# Among films with (11-20) faces that contain sulfur: a crystal with a target ionisation energy

The search is among 12 films with (11-20) faces that contain sulfur. The target is an ionisation energy of 6.998 eV, within 0.060 eV. Calculations are made singly, with HSE06@PBE in GPAW. Before these calculations, the structures had been relaxed with PBEsol. For each candidate, band gap has already been calculated. The results are given in the table.

```
candidate          crystal structure                    film  band gap (eV)
ZnS(11-20)                  wurtzite                   7.6 Å           3.94
Zn2SeS(11-20)                    R3m                   7.8 Å           3.28
ZnHgS2(11-20)                   P3m1                   3.9 Å           3.24
Zn2TeS(11-20)                   P3m1                   8.1 Å           2.85
Mg2SeS(11-20)                   R-3m                   5.6 Å           1.35
CdS(11-20)                  wurtzite                   4.1 Å           3.29
NaInS2(11-20)                   R-3m                   5.7 Å           2.43
NaBiSeS(11-20)                   R3m                   4.1 Å           2.92
Li2In2SeS3(11-20)                  –  8 Å, Se at the surface           3.33
Mg3Te2S(11-20)                  P3m1                   4.4 Å           3.44
Y2SO2(11-20)                   P-3m1                   7.5 Å           3.76
CdHgS2(11-20)                   P3m1                   6.2 Å           2.54
```

It has been found for films with (11-20) faces that contain sulfur that, where the band gap is larger, the ionisation energy is mostly higher as well. This guides the search. The search begins with CdHgS2(11-20). It gives 6.544 eV. Too low a value is found. Next comes NaBiSeS(11-20), whose band gap is larger, at 2.92 eV. The result is 5.367 eV. Against the rule of thumb, NaBiSeS(11-20) led away from the target. Clearly, the band gap does not decide everything. Further candidates are tried. Because the result was too low, the search turned to a larger band gap. ZnS(11-20), with a band gap of 3.94 eV, gave 7.030 eV. This crystal is accordingly the one looked for, and no further crystals are examined.